There are 11 films that contain sodium to choose from. The target is an electron affinity of 1.164 eV, with a tolerance of 0.080 eV. The candidates are calculated one after another with HSE06@PBE in GPAW. Before these calculations, all structures were relaxed with PBE. Earlier calculations give the band gap for every candidate. We collect them in the following table.

| candidate | crystal structure | film | band gap (eV) |
|---|---|---|---|
| Na3HF2(001) | C2/m | 6.3 Å | 4.9 |
| KNaSe(100) | Pnma | 8.1 Å | 2.5 |
| K2NaCl3(11-20) | P-3m1 | 6.5 Å | 5.4 |
| NaNO2(010) | Imm2 | 8.2 Å | 3.7 |
| CsNaCl2(11-20) | R-3m | 8.9 Å | 5.7 |
| NaLiAl2S4(11-20) | P3m1 | 9.6 Å | 3.4 |
| Na3Li3Sb2(11-20) | P3m1 | 7.6 Å | 1.2 |
| KNaCl2(11-20) | R-3m | 4.3 Å | 5.8 |
| Na2S(110) | antifluorite | 9.3 Å | 3.2 |
| NaLiSe(110) | – | 10 Å, Li at the surface | 3.1 |
| NaSb(001) | P2_1/c | 11.2 Å | 1.3 |

We use a trend to guide the search. For films that contain sodium, earlier results link a larger band gap to a smaller electron affinity in most cases.

First, NaLiSe(110) is calculated. The result is 2.794 eV. The last result is above the target. So I looked for a larger band gap. CsNaCl2(11-20) has a band gap of 5.7 eV and gives 1.203 eV. The result lies within the tolerance. This crystal is the answer, found after two runs.